Target: a transverse speed of sound of 3.334 km/s, with a tolerance of 0.100 km/s, from a pool of 12 crystals of two elements. We calculate candidates one by one with PET-OMat-S in UPET.

Earlier calculations provide the volume per atom for every candidate, listed in the following table.

| candidate | structure | volume per atom (Å³) |
|---|---|---|
| CoCu4 | I4/m | 11.614 |
| Au7Mo | Fm-3m | 17.939 |
| SiGe3 | P-4m2 | 22.870 |
| CoIr3 | Cu3Au type | 13.649 |
| Fe3Si | Fm-3m | 10.854 |
| LaPb3 | Cu3Au type | 30.924 |
| Mn2Al | I4/mmm | 11.498 |
| Cu3Se2 | P4mm | 17.014 |
| TiB2 | P6/mmm | 8.570 |
| Li2Ag | P6/mmm | 16.269 |
| Al3Fe4 | I4/mmm | 12.522 |
| Pd2Ir7 | P-31m | 14.653 |

The choice follows a trend seen for crystals of two elements. Earlier results show that a larger volume per atom mostly comes with a lower transverse speed of sound.

First up is CoIr3, which gives 2.947 km/s. That is too low, so the next pick has a smaller volume per atom: Al3Fe4, at 12.522 Å³. It gives 3.316 km/s. That matches the target 3.334 km/s within the tolerance, so this is the crystal we wanted.